We want to find the biaxial strain in its plane at which InSe (single layer) has a minimum direct gap of 2.24 eV, with a tolerance of 0.03 eV. To do this, we run HSE06@PBE calculations in GPAW at several settings. The structures themselves come from an earlier relaxation with PBEsol, not from the method used for the properties. The calculations can only be run at the following settings: -1.5, -0.75, 0, +0.75 and +1.5 %.

We begin at 0 % and obtain 2.48 eV.

We are above the target. To learn which way to go, we need a second run, and at +0.75 % it gives 2.32 eV.

We moved in the right direction but stopped short of the target. Going on to +1.5 % gives 2.18 eV.

No available setting gives a result within the tolerance. The neighbouring settings +0.75 % and +1.5 % bracket the target of 2.24 eV, yet both miss it. Of the two, +1.5 % comes closest, at 2.18 eV. Interpolating linearly between them, we would expect the target near +1.18 %.